Setting the mean nearest-neighbour distance of CoNi (Pmmn) by means of the thickness of a film with (001) faces

I searched for the thickness of a film with (001) faces at which the calculated mean nearest-neighbour distance of CoNi (Pmmn) equals 2.4463 Å within 0.0040 Å. All runs used MACE-MPA-0 in MACE 0.3.16. Only a fixed set of settings could be run, namely 4.3, 8.5, 12.8 and 17.1 Å.

The starting point was 4.3 Å, where the value came out as 2.3738 Å.
Since the first result, taken at the outermost setting, was too low, only one direction was left to explore. The next run used 12.8 Å and returned 2.4326 Å.
Since the value moved toward the target but fell short, I went further, to 17.1 Å, and obtained 2.4440 Å.
With this value inside the tolerance, I ended the search, having made three runs.